The target is a mean nearest-neighbour distance of 2.171 Å for ZrHfO4 (P4/mmm), with a tolerance of 0.001 Å. The setting to be varied is the pressure. All runs use PET-MAD-S 1.6 in UPET 0.3.1. The choice of setting is limited. A run can be made at 0, 2, 4 and 8 GPa only.

The search starts at 0 GPa, which gives 2.192 Å. So far the result is too high. It is known that pressure usually brings the atoms closer together. The search therefore moves to 4 GPa. The value there is 2.181 Å. A straight line through the last two runs reaches the target at about 7.6 GPa. The nearest available setting is 8 GPa. It gives 2.171 Å. The target of 2.171 Å is thus met. The search required three runs.